# Searching crystals of space group P4mm that contain palladium for a chosen lattice parameter a

This example searches 9 crystals of space group P4mm that contain palladium for a lattice parameter a of 3.80 Å, within 0.03 Å. Using UPET with PET-MAD-S 1.6, we calculate the candidates one by one. The mean atomic mass is already known for every candidate and is listed in the table below.

| candidate | mean atomic mass (u) |
|---|---|
| La2Pd3IrGe4 | 107.98 |
| La2Pd3IrSn4 | 126.41 |
| La2Pd3IrPb4 | 161.81 |
| La2Pd3IrSi4 | 90.16 |
| V3ZnCu3Pd | 64.41 |
| MgV3Cu3Pd | 59.27 |
| YPd3Ge | 96.16 |
| V3InCu3Pd | 70.59 |
| BaPd2AsP | 91.21 |

Since earlier results for crystals of space group P4mm that contain palladium show that a higher mean atomic mass mostly goes with a larger lattice parameter a, we can use the mean atomic mass to guide the choice.

The search starts with La2Pd3IrSn4, which gives 4.64 Å.

Too high. MgV3Cu3Pd, with a lower mean atomic mass of 59.27 u, comes next. It yields 3.79 Å.

With this result the search ends: this crystal is the one that was looked for.